Among 12 germanium-doped crystals, find one with a substitution energy of 3.75 eV (tolerance 0.20 eV). Calculations: PBE in VASP, one candidate per run. Previous calculations provide the distance to the site's neighbours for each candidate, listed below.

| candidate | crystal structure | defect | mean distance to neighbours (Å) |
|---|---|---|---|
| GaInAsP | Pm | Ge-doped, cell of 24 atoms | 2.5754 |
| Ga6AsN5 | P31m | Ge-doped, cell of 36 atoms | 1.9577 |
| ZrHfAl4C5 | R3m | Ge-doped, cell of 33 atoms | 1.9963 |
| GaAlN2 | C222 | Ge-doped, −0.5% biaxial strain in the (110) plane, cell of 32 atoms | 1.9154 |
| AlSb | zinc blende | Ge-doped, cell of 32 atoms | 2.5019 |
| Al4SbAsP2 | P-42m | Ge-doped, cell of 32 atoms | 2.4938 |
| InAgO2 | P6_3/mmc | Ge-doped, cell of 32 atoms | 2.0037 |
| Al2GaN3 | Cm | Ge-doped, cell of 36 atoms | 1.9863 |
| AlGaO3 | R32 | Ge-doped, cell of 40 atoms | 2.0598 |
| Co3RhSi4 | R3 | Ge-doped, cell of 32 atoms | 2.6365 |
| Al3CoAg2 | P3m1 | Ge-doped, cell of 24 atoms | 2.4081 |
| TiTaSi2 | Immm | Ge-doped, cell of 32 atoms | 2.8598 |

For germanium-doped crystals, previous calculations show distance to the site's neighbours and substitution energy mostly moving in opposite directions: a larger distance to the site's neighbours, a lower substitution energy. The choice follows from that.

The first candidate is Ge-doped AlSb, with a substitution energy of 0.76 eV.

Too low. A smaller distance to the site's neighbours should help, so the next candidate is Ge-doped Ga6AsN5, with a distance to the site's neighbours of 1.9577 Å. It gives 1.79 eV.

As the value fell short of the target, Ge-doped GaAlN2, whose distance to the site's neighbours is smaller at 1.9154 Å, was calculated next and gave 4.20 eV.

The search stops here with no candidate found. Both the data so far and the guiding rule point to a distance to the site's neighbours between 1.9154 Å and 1.9577 Å. No untried crystal has one in that range. The closest after three runs was the value for Ge-doped GaAlN2, 4.20 eV.